### Screening crystals that contain antimony for maximum atomic spin moment

Which of 9 crystals that contain antimony has a maximum atomic spin moment of 3.71 μB, to within 0.09 μB? The maximum atomic spin moment is obtained candidate by candidate from PBE calculations in CP2K 2026.2.

The table below lists the mean nearest-neighbour distance of each candidate, taken from earlier calculations.

| candidate | structure | mean nearest-neighbour distance (Å) |
|---|---|---|
| Mn4Sb3As | P-6m2 | 2.71 |
| Ca2VSbO6 | P2_1/c | 2.09 |
| MnNiSb | half-Heusler | 2.58 |
| MnPtSb | half-Heusler | 2.72 |
| MnIrSb | half-Heusler | 2.66 |
| MnPdSb | half-Heusler | 2.71 |
| Fe2Cu2SbAs | P4mm | 2.60 |
| LaFe2SbO6 | R32 | 2.07 |
| Mn3Sb | Cu3Au type | 2.70 |

Among crystals that contain antimony, a larger mean nearest-neighbour distance has in earlier results mostly gone together with a larger maximum atomic spin moment, and the selection follows this relation.

The first candidate is Fe2Cu2SbAs, with a maximum atomic spin moment of 2.60 μB. A result below the target calls for a crystal with a larger mean nearest-neighbour distance. The next candidate, MnPtSb (2.72 Å), gives 4.46 μB. By a linear estimate, the target corresponds to a mean nearest-neighbour distance of about 2.67 Å. MnIrSb, whose mean nearest-neighbour distance of 2.66 Å is nearest among the remaining candidates, yields 3.77 μB. The result matches the target of 3.71 μB within the tolerance, so this is the crystal that was looked for.